To find the biaxial strain in the (001) plane at which ZrHfSi2O8 (I-4m2) has a minimum direct gap of 4.59 eV (within 0.04 eV), I ran optB88-vdW calculations in CP2K. Calculations can only be done at -3, -1.5, 0, +1.5 and +3 %.

The first run is at 0 % and gives 4.98 eV.

That is too high, and one run does not show which way to go, so the second run is at +1.5 %. It gives 4.78 eV.

A straight line through the last two runs reaches the target at about +2.9 %. The nearest available setting is +3 %, which gives 4.60 eV.

The value is acceptably close to 4.59 eV, so no further runs are needed.